Sought: which of 12 crystals of space group Fm-3m that contain fluorine has a band gap of 2.9 eV, within 0.3 eV. The band gap is calculated with r2SCAN in GPAW 26.7.0, one candidate at a time. Known formation energy of the candidates, from previous calculations:

```
candidate  formation energy (eV/atom)
KInAg2F6                      -1.9867
Na3GaF6                       -2.9157
K2PbIF6                       -2.0620
K2SiF6                        -3.3727
Na3ScF6                       -3.3944
Na3TlF6                       -2.4559
Cs2KAgF6                      -2.2933
Rb2PdF6                       -2.3135
CaPbF6                        -2.9101
Cs2PbClF6                     -2.1859
Na3InF6                       -2.8022
Rb2KInF6                      -2.9750
```

The choice was guided by earlier results for crystals of space group Fm-3m that contain fluorine: where the formation energy is higher, the band gap is mostly smaller.

1. A first calculation, for Cs2PbClF6, gives 0.0 eV.
2. Below target, so the next candidate has a lower formation energy: Na3InF6 at -2.8022 eV/atom, giving 5.7 eV.
3. A straight line through the last two results puts the target at a formation energy of about -2.4995 eV/atom. Of those left, Na3TlF6 comes nearest (-2.4559 eV/atom) and gives 4.2 eV.
4. Too high. Next comes Cs2KAgF6, whose formation energy is higher (-2.2933 eV/atom). Result: 0.0 eV.
5. From a straight line through the two latest results, a formation energy of about -2.4056 eV/atom is expected to meet the target. Rb2PdF6, with -2.3135 eV/atom, is nearest among the remaining ones. Result: 2.8 eV.

The crystal sought has been found.